For KGaSe2 (I-42d) I look for the biaxial strain in the (001) plane that brings the mean nearest-neighbour distance to 2.6445 Å, give or take 0.0020 Å, using r2SCAN in VASP. I can only run the calculations at 0, +0.8, +1.6 and +2.4 %.

At 0 % the first run gives 2.6281 Å.
The last result is too low, and stretching a crystal usually moves its atoms apart. I therefore chose +1.6 % as the next setting. Result: 2.6488 Å.
The target lies between the results at 0 % and +1.6 %, so I run +0.8 % next, between the two. Result: 2.6381 Å.
Neither +0.8 % nor +1.6 % gets within the tolerance of the target, although 2.6445 Å lies between their results and no setting lies between them. I record +1.6 % as closest, at 2.6488 Å. By linear interpolation, 2.6445 Å would be reached at about +1.28 %.